Finding a target band gap within crystals of four elements

The question is which of 10 crystals of four elements reaches a band gap of 1.518 eV, within 0.200 eV. I compute the candidates one by one with HSE06 in VASP 6.6.1. The geometries used here had been relaxed with PBEsol in advance. For all candidates, the mean atomic mass is known in advance:

```
candidate              mean atomic mass (u)
BaAlSiH (P3m1)                           48
CaLa3As3S (P-6m2)                        89
Sc2TaNbO8 (C222)                         41
Y2ScGaN4 (R3m)                           44
NaNbSO2 (P4/mmm)                         36
Cs2GePbCl6 (Fm-3m)                       76
AlSbAsP (P3m1)                           64
Y2VPO8 (I-4m2)                           32
Al3Sb3AsP5 (P3m1)                        56
ZnCdSiO4 (I2_12_12_1)                    39
```

Earlier results for crystals of four elements show that those with a higher mean atomic mass mostly have a smaller band gap. I used this to choose among the candidates. AlSbAsP comes first, and its band gap is 0.000 eV. That is too low, so I take a crystal with a lower mean atomic mass next: BaAlSiH, with 48 u. It gives 1.153 eV. The last two results, joined by a straight line, suggest a mean atomic mass of about 43 u. I take Y2ScGaN4 (44 u) as the nearest candidate left and get 1.545 eV. This crystal meets the target of 1.518 eV, which ends the search.